For ZrSe2 (CdI2 type), we look for the uniaxial strain along x at which the volume per atom comes to 24.75 Å³, allowing a deviation of 0.05 Å³. Each run uses PBE+D3(BJ) in the unnamed code. Calculations are available only at the following settings: -3, -2.5, -2, -1.5, -1, -0.5, 0, +0.5, +1, +1.5, +2, +2.5 and +3 %.

To start, we try 0 %, which gives 24.29 Å³. Physics tells us that stretching a crystal usually gives it more volume. With the current value too low, the search moves to +1.5 %, which gives 24.65 Å³. Drawing a straight line through the last two points gives an estimate of about +1.92 %. We run the nearest setting, +2 %, and get 24.78 Å³. This is within the tolerance, so the search ends.